# Protocol: the pressure needed for a target lattice parameter b of HfMoO5 (Pmn2_1)

The question is at which pressure the lattice parameter b of HfMoO5 (Pmn2_1) reaches 3.8712 Å, within 0.0030 Å. I answer it with PET-OMAD-S calculations in UPET. I can run the calculations only at the following settings: 0, 2, 4 and 6 GPa.

The first run, at 0 GPa, gives 3.9108 Å. The last run left the value too high. Given that pressure usually shortens the lattice parameters, the next setting should be 2 GPa. With it I get 3.8905 Å.

From a straight line through the last two results, I expect the target near 3.9 GPa. At 4 GPa, the nearest setting I can use, the result is 3.8716 Å. With this the target is met, and I close the search after three runs.